For Ta (bcc), the pressure is sought at which the Fermi velocity equals 6.19 ×10⁵ m/s, with a tolerance of 0.01 ×10⁵ m/s. The values are obtained from calculations with r2SCAN in the unnamed code. Calculations can be performed only at the following settings: 0, 1.5, 3 and 4.5 GPa.

A first calculation is carried out at 3 GPa and returns 6.30 ×10⁵ m/s. The value exceeds the target, but one run gives no indication of the direction to take. A second run at 1.5 GPa gives 6.25 ×10⁵ m/s. The last two runs, joined by a straight line, indicate the target at roughly −0.3 GPa. The closest setting that can be used is 0 GPa, where the result is 6.19 ×10⁵ m/s. The target is thereby reached within the tolerance, and the search closes after three runs.